### Looking through crystals that contain magnesium for a target volume per atom

The question was which of 10 crystals that contain magnesium comes to a volume per atom of 22.6 Å³, within 0.7 Å³. I calculated the volume per atom one candidate at a time with PBE+D3(BJ) in SIESTA 5.4.2.

Below is a table of the candidates with their mean atomic mass, known in advance.

| candidate | structure | mean atomic mass (u) |
|---|---|---|
| MgZn3O4 | Amm2 | 35.6 |
| MgZnCdS3 | Cmc2_1 | 49.7 |
| Mg2AsCl | R3m | 39.7 |
| MgZnO2 | P4/mmm | 30.4 |
| MgZn2SnO4 | C2/m | 42.2 |
| MgSnN2 | P3m1 | 42.8 |
| MgZnO2 | R3m | 30.4 |
| MgZn6CdO8 | Cm | 41.1 |
| Mg4Cd2Te3Se2S | Cm | 74.6 |
| Mg2SiO4 | spinel | 20.1 |

For crystals that contain magnesium, earlier results show the mean atomic mass and volume per atom mostly rise together: where the mean atomic mass is higher, the volume per atom is mostly larger as well. That guided the choice. I started with MgZnO2 (R3m), whose volume per atom came out at 12.1 Å³. This was too low, which called for a higher mean atomic mass. I chose MgZnCdS3 at 49.7 u, and the result was 22.6 Å³. That matches 22.6 Å³, so this crystal is the one the search was after.